Dependence of the volume per atom of ScS (rock salt) on biaxial strain in the (110) plane

The biaxial strain in the (110) plane at which the volume per atom of ScS (rock salt) reaches 17.15 Å³, within 0.03 Å³, is determined from PBEsol calculations performed with GPAW. The search was confined to the discrete settings -1.5, -0.75, 0, +0.75 and +1.5 %.

At 0 %, a value of 17.02 Å³ is obtained. The current value was too low. Given that stretching a crystal usually gives it more volume, a run at +1.5 % was carried out, and 17.33 Å³ was found.

A straight line through the last two runs reaches the target at about +0.63 %. The nearest available setting, +0.75 %, gives 17.17 Å³. This result is within the tolerance, so the search was concluded.